**Finding the strain along [110] under uniaxial stress at which SrLi4Se2I2 (P4/mmm) reaches a target mean nearest-neighbour distance**

Calculations with PET-OMAD-S in UPET 0.3.1 are used to locate the strain along [110] under uniaxial stress at which SrLi4Se2I2 (P4/mmm) has a mean nearest-neighbour distance of 2.6868 Å, within 0.0010 Å. Calculations are available only at -2, -1, 0, +1 and +2 %.

A first calculation at 0 % yields 2.6786 Å.

So far the value is too low. It is known that stretching a crystal usually moves its atoms apart. The next run accordingly used +2 % and obtained 2.6863 Å. With this result inside the tolerance, the search is complete.